Tuning the volume per atom of K2PtBr4 (P4/mmm) by biaxial strain in the (001) plane

The task is to find the biaxial strain in the (001) plane at which K2PtBr4 (P4/mmm) has a volume per atom of 37.1 Å³, to within 0.1 Å³. The calculations use PET-OMat-S in UPET. The choice of settings is limited to 0, +0.8, +1.6 and +2.4 %.

Starting at 0 % gives 36.2 Å³.

So far the result is too low. We know that stretching a crystal usually gives it more volume. This points to +0.8 % as the next setting, which gives 36.7 Å³.

The linear estimate from the last two runs is about +1.44 %. We use the closest setting, +1.6 %, and get 37.1 Å³.

This meets the target of 37.1 Å³ within the tolerance, and the search stops.